Setting the volume per atom of TiTa (Cmmm) by adjusting the biaxial strain in the (010) plane

At which biaxial strain in the (010) plane does the volume per atom of TiTa (Cmmm) reach 17.110 Å³, within 0.010 Å³? Calculations with PBEsol in the unnamed plane-wave code answer this. We are restricted to runs at -1, -0.5, 0, +0.5 and +1 %.

Starting at 0 %, we obtain 17.034 Å³.

The value so far is too low. Since stretching a crystal usually gives it more volume, the next setting to try is +0.5 %, which gives 17.105 Å³.

Since this value lies within the tolerance, no further run is needed.